Target: a band gap of 0.89 eV for Ba2YCu5S6 (C2/m), within 0.01 eV. Variable: biaxial strain in the (100) plane. Method: PBEsol in SIESTA. Before these calculations, all structures had been relaxed with PBE. The settings at which a run can be performed are -1.5, -0.75, 0, +0.75 and +1.5 %, and no intermediate values are available.

Starting point: 0 %, with a result of 0.86 eV. This is below the target. One run does not show which direction raises the value, so a second run is made at +1.5 %. It gives 0.92 eV. The last two runs define a straight line that meets the target at about +0.75 %. At +0.75 %, the nearest setting available, the result is 0.89 eV. The value is within the tolerance. The search ends.